Searching crystals of space group Pmmm for a given volume per atom

The task is to find, among 10 crystals of space group Pmmm, one whose volume per atom is 27.6 Å³ to within 0.6 Å³. Each candidate is calculated separately with PBE in VASP. The mean atomic mass of every candidate is already known and is listed below.

```
candidate  mean atomic mass (u)
BP                           21
Ti2RuGe5                     70
CaS3                         34
BN                           12
Y5AlN6                       46
SnO3                         42
BC                           11
TiB5                         17
BAs                          43
Zr3TiC4                      46
```

Among crystals of space group Pmmm, a higher mean atomic mass mostly goes with a larger volume per atom, according to earlier results. We use this to choose the next candidate. Our first choice is Y5AlN6, and its volume per atom is 13.8 Å³. Since the value is too low, we choose Ti2RuGe5, whose mean atomic mass is higher, at 70 u. Its result is 27.9 Å³. No further crystals need to be checked, since this one is within the tolerance of the target.